# Finding the pressure that gives Al2GaInN4 (P4/mmm) a wanted band gap

At which pressure does the band gap of Al2GaInN4 (P4/mmm) reach 1.27 eV, within 0.01 eV? This is answered with PBEsol calculations in VASP. Only the following settings can be run: 0, 2, 4 and 8 GPa.

A first calculation at 0 GPa gives 1.09 eV. First run: extreme setting, value too low. Only the settings on one side remain, so 4 GPa comes next. Result: 1.19 eV. A linear estimate through the two latest runs points to about 7.2 GPa. Taking the nearest setting, 8 GPa, we obtain 1.28 eV. That is close enough to the target 1.27 eV, and the search ends after three runs.